Among 10 crystals of space group P4/mbm, we seek one whose density of states near the Fermi level is 0.277 states/eV per atom within 0.020 states/eV per atom, calculating candidates one by one with PBE in VASP. For each candidate, the volume per atom is known from earlier calculations and appears in the following table.

| candidate | volume per atom (Å³) |
|---|---|
| Hf2AlNi2 | 16.1 |
| Lu2AgGe2 | 20.8 |
| Ta3B2 | 12.7 |
| Zr3Ga2 | 20.1 |
| GdB2C2 | 10.6 |
| Sc2InNi2 | 17.3 |
| Ge2Sn3 | 24.8 |
| YB2C2 | 10.2 |
| La2InNi2 | 22.8 |
| Lu2InNi2 | 19.1 |

Within crystals of space group P4/mbm, those with a larger volume per atom have mostly shown a higher density of states near the Fermi level in earlier results, and the selection follows this rule. First, Hf2AlNi2 is calculated, giving a density of states near the Fermi level of 0.665 states/eV per atom. A value that is too high calls for a smaller volume per atom, so YB2C2, whose volume per atom is 10.2 Å³, is calculated next, giving 0.184 states/eV per atom. The last two results, taken along a straight line, suggest a volume per atom of roughly 11.3 Å³. Among the candidates left, GdB2C2 with 10.6 Å³ is the closest match and gives 0.225 states/eV per atom. This is too low, so a crystal with a larger volume per atom is next: Ta3B2, with 12.7 Å³. It gives 0.280 states/eV per atom. This is the crystal sought, and the search ends.